Which of the 9 crystals of four elements has a minimum direct gap of 4.2 eV, within 0.1 eV? To answer this, candidates were calculated one after another with SCAN in GPAW. Prior to these calculations, all structures were relaxed with PBE.

For each candidate the mean atomic mass is already available, and the values are listed below.

| candidate | structure | mean atomic mass (u) |
|---|---|---|
| AlGaInN3 | Cm | 42 |
| SrCaZr2O6 | P4/mmm | 41 |
| CdPbTeSe | P3m1 | 132 |
| AuSn2BiO6 | Pmm2 | 74 |
| Sr2ZrTiO6 | Fm-3m | 41 |
| AlGa2SbP2 | I-4m2 | 58 |
| Ba2ZrTiO6 | Fm-3m | 51 |
| Li6LaYSb4 | P2/m | 63 |
| Cs2SnPbI6 | P4/mmm | 135 |

In previous work on crystals of four elements, crystals with a higher mean atomic mass were found for the most part to have a smaller minimum direct gap. This observation informed the order in which candidates were examined.

AlGaInN3 was calculated first, with a minimum direct gap of 1.6 eV. The result lies below the target. The next candidate, SrCaZr2O6, has a lower mean atomic mass (41 u) and gave 4.2 eV. The calculation for SrCaZr2O6 gave 4.2 eV, which satisfies the target of 4.2 eV. In total, two runs were required.